We search 8 films with (11-20) faces that contain phosphorus for one with a surface energy of 2.3 J/m², within 0.1 J/m². Each candidate is calculated separately with r2SCAN+D3(BJ)-ATM in the unnamed plane-wave code.

We already have the mean nearest-neighbour distance of every candidate from earlier calculations. The table shows them.

```
candidate,crystal structure,film,mean nearest-neighbour distance (Å)
BP(11-20),R-3m,9.7 Å,1.82
ZnAlPS(11-20),R3m,5.7 Å,2.28
Ga2SbP(11-20),R3m,6.2 Å,2.42
In4AsP3(11-20),P3m1,6.3 Å,2.54
InP(11-20),wurtzite,8.4 Å,2.51
CsCd4P3(11-20),R-3m,4.3 Å,2.64
GaIn4P5(11-20),R3m,4.1 Å,2.43
AlGaInP3(11-20),P3m1,4.0 Å,2.32
```

Among films with (11-20) faces that contain phosphorus, mean nearest-neighbour distance and surface energy mostly move in opposite directions: a larger mean nearest-neighbour distance tends to mean a lower surface energy. This guides our choice.

First candidate: GaIn4P5(11-20), with 0.7 J/m².

That falls short. A smaller mean nearest-neighbour distance should help, so we take BP(11-20) with 1.82 Å. It yields 2.3 J/m².

The result meets the target of 2.3 J/m², so this is our crystal.